**Density of Co3Ag (Pmmm) as a function of biaxial strain in the (001) plane**

We want the biaxial strain in the (001) plane at which Co3Ag (Pmmm) has a density of 9.49 g/cm³, with a tolerance of 0.02 g/cm³. Each run is a PBEsol calculation in VASP. For this question, the set of allowed settings is fixed: -3, -1.5, 0, +1.5 and +3 %.

Starting at +1.5 %, the calculation gives 9.66 g/cm³.

The next run uses +3 % and gives 9.50 g/cm³. This choice follows from two facts: the value so far is too high, and stretching a crystal usually lowers its density. No further runs are needed, because this value is within the tolerance. In total, the search took two runs.